Finding a wanted minimum direct gap among crystals with the wurtzite structure

Which of 9 crystals with the wurtzite structure has a minimum direct gap of 1.51 eV, within 0.20 eV? You calculate the minimum direct gap for one candidate at a time with RPBE in GPAW. A separate PBEsol relaxation fixed the crystal structures before this step.

For each candidate you already know the mean atomic mass, as listed here.

| candidate | mean atomic mass (u) |
|---|---|
| LiCl | 21 |
| SiC | 20 |
| AlAs | 51 |
| CdSe | 96 |
| AgCl | 72 |
| BN | 12 |
| ZnTe | 96 |
| CuCl | 49 |
| AlN | 20 |

The choice follows a trend from earlier results for crystals with the wurtzite structure. Where the mean atomic mass is higher, the minimum direct gap is mostly smaller. The search begins with AlAs. The calculation yields a minimum direct gap of 1.88 eV. Since the value exceeds the target, AgCl comes next, with a higher mean atomic mass of 72 u. It gives 1.41 eV. The value is close enough to 1.51 eV, so this crystal is the answer.